Screening of crystals that contain phosphorus for density

Calculations with LAK in VASP 6.6.1, made for one candidate at a time, are used to identify which of 14 crystals that contain phosphorus has a density of 3.378 g/cm³, within 0.100 g/cm³. Known values of the mean atomic mass for all candidates appear in the table below.

```json
[
  {"candidate": "Al5As2P3", "structure": "I-4m2", "mean atomic mass (u)": 37.8},
  {"candidate": "CaMgHf2P4", "structure": "P4/mmm", "mean atomic mass (u)": 68.2},
  {"candidate": "Ga2PN", "structure": "P4/mmm", "mean atomic mass (u)": 46.1},
  {"candidate": "In3As2P", "structure": "I-4m2", "mean atomic mass (u)": 87.5},
  {"candidate": "AlGaIn2AsP3", "structure": "Amm2", "mean atomic mass (u)": 61.8},
  {"candidate": "AlP", "structure": "zinc blende", "mean atomic mass (u)": 29.0},
  {"candidate": "ZnSnP2", "structure": "P-4m2", "mean atomic mass (u)": 61.5},
  {"candidate": "Ga2AsP", "structure": "P-4m2", "mean atomic mass (u)": 61.3},
  {"candidate": "In5AsP4", "structure": "I-4m2", "mean atomic mass (u)": 77.3},
  {"candidate": "Al2AsP", "structure": "P2_1/m", "mean atomic mass (u)": 40.0},
  {"candidate": "Ca2LaGeP", "structure": "P4mm", "mean atomic mass (u)": 64.5},
  {"candidate": "KSn4P3O12", "structure": "R3c", "mean atomic mass (u)": 39.9},
  {"candidate": "Al3GaAs2P2", "structure": "Pm", "mean atomic mass (u)": 45.3},
  {"candidate": "Al2SbP", "structure": "R3m", "mean atomic mass (u)": 51.7}
]
```

For crystals that contain phosphorus, earlier results indicate that the density is mostly higher where the mean atomic mass is higher. This trend guides the choice.

First in line is AlP. Its calculated density is 2.317 g/cm³. This is too low, so a crystal with a higher mean atomic mass comes next: Al3GaAs2P2, whose mean atomic mass is 45.3 u. It gives 3.392 g/cm³. In total two runs were needed to find the crystal that was looked for.